Crystals of space group P1 screened by formation energy

The task is to find, among 12 crystals of space group P1, one with a formation energy of -2.486 eV/atom, within 0.100 eV/atom. Candidates are calculated one after another with r2SCAN in VASP.

The table gives the known mean atomic mass of every candidate.

```
candidate      mean atomic mass (u)
AlInPO5                       31.60
NaAg3Ge2S6                    57.02
Cu3SbS4                       55.08
Zr3WO8                        48.79
In2CdSe3S                     87.29
Si3CO8                        18.69
ZrW3O8                        64.23
Zn12Te10SeS                   90.48
Si3Ge2Sn3                     73.21
Al3GaPN3                      27.96
Rb2Au2I3Cl3                  105.19
Zn2SnPbSb2As2                106.25
```

Among crystals of space group P1, a higher mean atomic mass has mostly gone with a higher formation energy in earlier results. This guides which candidate to try next.

1. Si3Ge2Sn3 is the first candidate. Its result is 0.288 eV/atom.
2. The value is too high. Si3CO8, whose mean atomic mass is lower at 18.69 u, comes next and gives -2.472 eV/atom.

This crystal meets the target within the tolerance, and no further candidates need to be checked.